**Adjusting pressure to reach a target lattice parameter a in V4CN3 (P3m1)**

Calculations at the r2SCAN level in VASP 6.6.1 are used here to find at which pressure the lattice parameter a of V4CN3 (P3m1) equals 3.030 Å, within 0.002 Å. The available settings are 0, 1.5, 3 and 4.5 GPa, and runs at settings in between are not possible.

At 0 GPa, the first result is 3.040 Å.

At present the value is too high. Physics tells us that pressure usually shortens the lattice parameters, so 1.5 GPa comes next. Its result is 3.030 Å.

This lies within the tolerance, so the search ends here.